We want to find the share of In replaced by Tl at which the lattice parameter a of In4CdAs4Se (R3m) reaches 4.4263 Å, within 0.0060 Å. To answer this, we run calculations with PBE in the unnamed plane-wave code. We can only run the calculations at 0, 25, 50, 75 and 100 %.

We start at 25 % and obtain 4.4000 Å. The result falls short of the target. To find the direction, we need a second run, and at 50 % it gives 4.4291 Å. This lies within the tolerance of the target, so the search ends after two runs.